For Sr2TiSnO6 (Fm-3m), the pressure is sought at which the minimum direct gap equals 3.20 eV within a tolerance of 0.02 eV. The calculations are done with PBE in GPAW 26.7.0. Runs are possible at 0, 5, 10 and 15 GPa, and at no intermediate or other setting.

The initial calculation at 0 GPa yields 3.09 eV. The first run, at the extreme setting, gave a value that was too low, which leaves only one direction open. The run at 5 GPa comes next and yields 3.21 eV.

This result is acceptable within the tolerance, which ends the search. If interpolated between the runs, the setting for exactly 3.20 eV is about 4.58 GPa.